We want a lattice parameter a of 2.9320 Å for AgAu (R-3m), within 0.0020 Å. The setting to change is the share of Au replaced by Zn. All runs are PET-OMat-S calculations in UPET 0.3.1. The available settings are 0, 6.25, 12.5 and 25 %. Runs at any other setting are not possible.

Our first calculation is at 12.5 %. It yields 2.9256 Å. Too low. With only one point, the direction is unclear. A run at 0 % gives 2.9442 Å. A linear estimate puts the target at about 8.2 %. We choose the nearest setting, 6.25 %. The run gives 2.9326 Å. This meets the target. The search is over after three runs.